Matching the minimum direct gap of Al2GaBAs4 (P-42m) to a target by changing the biaxial strain in the (001) plane

This section finds the biaxial strain in the (001) plane that gives Al2GaBAs4 (P-42m) a minimum direct gap of 1.14 eV. The tolerance is 0.03 eV. PBEsol calculations in GPAW are used. Runs are possible only at -1.2, 0, +1.2 and +2.4 %.

The first run, at +2.4 %, gives 0.54 eV. The search started at an end of the range. That result is too low. The remaining settings all lie on one side. We run 0 % next and obtain 0.94 eV. A straight line through the last two runs reaches the target at about −1.2 %. The nearest available setting is −1.2 %. It gives 1.13 eV. The result meets the target of 1.14 eV within the tolerance. The search ends after three runs.